To find out at which biaxial strain in its plane the mean nearest-neighbour distance of BiAsTeSe2 (single layer) equals 2.8015 Å within 0.0020 Å, a series of PBE runs was made in GPAW. We only have calculations at -2, -1, 0, +1 and +2 %, so those are the settings to choose from.

We start at 0 %, which gives 2.8212 Å. So far the result is too high. We know that stretching a crystal usually moves its atoms apart, so the search moves to −1 %. That run gives 2.8112 Å. Going by a straight line through the last two runs, the target should be at about −2.0 %. Running at the nearest setting, −2 %, gives 2.8013 Å. It is within the tolerance, so the search is done after three runs.